Using the unnamed code and rVV10, the density is calculated for candidates from a set of 10 crystals of space group C2/m, one at a time, until a value within 0.100 g/cm³ of 3.472 g/cm³ is found. Each candidate is listed with its mean atomic mass, which does not need to be calculated.

```
candidate  mean atomic mass (u)
MnPS3                     36.42
SbBr3O                    75.49
NiPS3                     37.17
FePS3                     36.60
AsS2                      46.35
Ga2SeS4                   49.52
FePTe3                    93.92
AlB3P4                    22.91
VNi3Te8                  103.99
CoI2                     104.24
```

Selection rule, valid for crystals of space group C2/m: a higher mean atomic mass mostly indicates a higher density, according to earlier results. The search begins with CoI2, which gives 6.094 g/cm³. To lower the result, Ga2SeS4 is chosen, whose mean atomic mass is lower (49.52 u). Its value is 3.602 g/cm³. Joining the last two results by a straight line gives a mean atomic mass of about 46.67 u for the target. The closest candidate left is AsS2, at 46.35 u, which yields 3.454 g/cm³. The search is complete: the crystal sought has been identified after three runs.